The question addressed here is what pressure gives CdSe (wurtzite) a mean nearest-neighbour distance of 2.583 Å, allowing a deviation of 0.003 Å. It is answered by calculations with LDA in GPAW. The available settings are limited to 0, 1, 2 and 4 GPa.

A first calculation at 0 GPa gives a value of 2.598 Å.

So far the value is too high. It is known that pressure usually brings the atoms closer together. The search therefore continues with 2 GPa, and the result is 2.571 Å.

According to a straight line through the last two values, the target should be met at roughly 1.1 GPa. The run at 1 GPa, the nearest setting available, gives 2.584 Å.

This value meets the target within the tolerance, and the search is therefore complete.